Worked exercise: using rev-vdW-DF2 in VASP 6.6.1, determine the biaxial strain in the (001) plane for which the mean nearest-neighbour distance of Hf2TiSe3S3 (Cm) equals 2.540 Å to within 0.001 Å. We are restricted to the settings -1.5, -0.75, 0, +0.75 and +1.5 %, since runs are possible at these and at no others.

We begin at +0.75 % and obtain 2.535 Å.

Our value is too low at this stage. Since stretching a crystal usually moves its atoms apart, the next setting to try is +1.5 %, and it gives 2.540 Å. This lies within the tolerance, so we are finished after two runs.